The search covers 9 crystals that contain silicon. Goal: a density of 2.635 g/cm³, within 0.200 g/cm³. Each candidate is run separately with PBEsol in the unnamed plane-wave code.

Each candidate comes with a known mean atomic mass, as follows:

```
candidate  structure  mean atomic mass (u)
SiO2          P6_222                  20.0
Mg2Si          Fm-3m                  25.6
SiO2        P4_2/nmc                  20.0
HfSi       rock salt                 103.3
Ti5Si           R-3m                  44.6
V3Si           Pm-3n                  45.2
FeSi       CsCl type                  42.0
Si15Ge         F-43m                  30.9
MgSi            C2/m                  26.2
```

In earlier results on crystals that contain silicon, mean atomic masses and densities mostly rise together: a higher mean atomic mass, a higher density. That guides the choice.

A first run on HfSi returns a density of 9.236 g/cm³. The last result is above the target, so the search moves to a lower mean atomic mass. Si15Ge, with 30.9 u, gives 2.539 g/cm³. The search ends here, after two runs. This crystal is the one sought.